Using PBE in GPAW, I searched 10 films with (010) faces for an electron affinity of 3.73 eV, within 0.07 eV, one calculation at a time. The atomic positions and cells had been relaxed with PBEsol before I ran these calculations. I started from earlier calculations, which provide the band gap of every candidate, as listed below.

| candidate | crystal structure | film | band gap (eV) |
|---|---|---|---|
| Ta2O5(010) | Cmmm | 6.5 Å | 1.7 |
| GaInAsP(010) | Pm | 6.1 Å | 0.6 |
| Bi3SbTe3Se3(010) | Cm | 4.2 Å | 1.3 |
| BiSbSe3(010) | Cc | 7.5 Å | 1.0 |
| Al3AsP2(010) | Imm2 | 11.8 Å | 1.0 |
| AlGa4InAs2P4(010) | Cm | 5.9 Å | 0.2 |
| Cd2SnO4(010) | Pbam | 14.9 Å | 0.5 |
| Si3GeSn2(010) | Imm2 | 8.3 Å, H-capped | 0.7 |
| AlGa3Sb4(010) | Cm | 10.8 Å | 0.5 |
| CsCNO(010) | Pnma | 9.6 Å | 4.4 |

For films with (010) faces, earlier results show a clear tendency: a larger band gap mostly comes with a smaller electron affinity. I let this guide the choice.

I started with Bi3SbTe3Se3(010), which gives 3.20 eV.

Falling short of the target, I turned to a crystal with a smaller band gap, Si3GeSn2(010) at 0.7 eV. It gives 3.72 eV.

That value is what I was looking for, so the search ends with this crystal.